Target: a mean nearest-neighbour distance of 2.694 Å for NbRu2Mo (I4/mmm), within 0.003 Å. Variable: shear strain between [001] and [110]. Method: r2SCAN in VASP 6.6.1. Runs can be made only at 0, +1.8, +3.6 and +5.4 %. Settings in between cannot be run.

The search begins at 0 %, with a result of 2.746 Å. A value that is too high at an end setting leaves one direction open. The search takes that direction. +1.8 % gives 2.729 Å. The last two runs define a straight line. It hits the target near +5.5 %. The run at +5.4 %, the nearest setting, gives 2.693 Å. That meets the tolerance, and the search stops after three runs.